The minimum direct gap of crystals of three elements and the search for a given value

Among 10 crystals of three elements, I looked for one with a minimum direct gap of 4.89 eV, within 0.20 eV, calculating the minimum direct gap with PBEsol0 in VASP 6.6.1 for one candidate at a time. As a starting point, here are the mean nearest-neighbour distances of the candidates from earlier calculations.

```
candidate         mean nearest-neighbour distance (Å)
MgSiAs2 (I-42d)                                 2.405
Sc6AsN5 (P31m)                                  2.119
In6AsN5 (P31m)                                  2.174
Ga3InP4 (P-43m)                                 2.376
Mg2CdO3 (I4/mmm)                                2.091
Ga3InAs4 (P-43m)                                2.462
Ga3InSb4 (P-43m)                                2.656
Al6AsN5 (P31m)                                  1.925
Mg2ZnO3 (I4/mmm)                                2.089
CaSiAs2 (I-42d)                                 2.475
```

Earlier results for crystals of three elements show that those with a larger mean nearest-neighbour distance mostly have a smaller minimum direct gap. I used this to guide the choice of candidates.

The first candidate was Sc6AsN5, for which the minimum direct gap came out as 3.42 eV.

Since this falls short of the target, I turned to a crystal with a smaller mean nearest-neighbour distance, namely Mg2ZnO3 (2.089 Å), and obtained 6.05 eV.

Since this exceeds the target, I turned to a crystal with a larger mean nearest-neighbour distance, namely Mg2CdO3 (2.091 Å), and obtained 4.95 eV.

That result identifies the crystal I was looking for, and no further candidates were examined.